The task is to find, among 12 crystals that contain aluminium, a crystal whose minimum direct gap is 2.596 eV to within 0.100 eV. Each candidate is calculated separately using VASP 6.6.1 with r2SCAN. I did not relax the structures in this step. They come from an earlier relaxation with PBEsol.

The mean atomic mass of each candidate is already known and is listed below.

| candidate | structure | mean atomic mass (u) |
|---|---|---|
| MgAlGa3CdSe8 | R3m | 72 |
| AlGaCu2O4 | C2/m | 36 |
| ScAlIn4N6 | P3m1 | 51 |
| TaAlO4 | C2/m | 45 |
| LaAl2BiO6 | P4/mmm | 50 |
| Al4Ga3As2P5 | R3m | 44 |
| NbAlO4 | P2_1/c | 31 |
| Al7GaN8 | P4/mmm | 23 |
| Al3SbAsP | Imm2 | 51 |
| Al2InN3 | I4/mmm | 35 |
| Al8As5P3 | R3m | 43 |
| Al2SiGeO7 | Cm | 24 |

I used a trend from earlier results for crystals that contain aluminium. Those with a higher mean atomic mass mostly have a smaller minimum direct gap. I started with Al4Ga3As2P5. Its minimum direct gap comes out as 1.722 eV. The value is below the target. I therefore chose Al2InN3, with its lower mean atomic mass of 35 u, and got 3.755 eV. A straight line through the last two results puts the target at a mean atomic mass of about 40 u. Of the remaining candidates, Al8As5P3 comes nearest (43 u), and it gives 2.531 eV. With 2.531 eV for Al8As5P3, the target of 2.596 eV is met. In all I made three runs.